### Adjusting the biaxial strain in the (110) plane to reach a target minimum direct gap in Ba2ZrSnO6 (P4/mmm)

We look for the biaxial strain in the (110) plane at which Ba2ZrSnO6 (P4/mmm) has a minimum direct gap of 3.241 eV. A result within 0.040 eV of this counts as a match. All runs use PBEsol in VASP. Before we look for an answer, keep in mind that calculations can only be run at a fixed set of settings, namely -2.4, -1.2, 0, +1.2 and +2.4 %.

We begin at 0 %. This first run gives 3.577 eV. The value is above the target. With only one result, we do not yet know which direction lowers it, so we try -1.2 % next and get 3.772 eV. The last two runs define a straight line, and that line reaches the target near +2.1 %. The closest setting on offer is +2.4 %. It gives 3.227 eV. Because this is within the tolerance, the search is finished after three runs.